**Finding the share of Te replaced by S that gives CdTe (zinc blende) a chosen transverse speed of sound**

At which share of Te replaced by S does the transverse speed of sound of CdTe (zinc blende) reach 1.77 km/s, to within 0.02 km/s? Calculations with PBEsol in VASP answer this. The choice is restricted to 0, 25, 50, 75 and 100 %.

A first run is made at 0 %. It gives 1.54 km/s. 50 % comes next and gives 1.65 km/s. The opening run, made at the end of the range, came out too low, which left only one direction to search.

The last step went the right way but not far enough. Next is 100 %, which gives 1.90 km/s. The last two runs, joined by a straight line, point to about 74 %. The run is made at 75 %, the nearest setting, and gives 1.77 km/s. 75 % is the answer, with 1.77 km/s. In total the search used four runs.

Each run is listed below in the order it was done.

\begin{tabular}{lr}
\hline
share replaced (\%) & transverse speed of sound (km/s) \\
\hline
0 & 1.54 \\
50 & 1.65 \\
100 & 1.90 \\
75 & 1.77 \\
\hline
\end{tabular}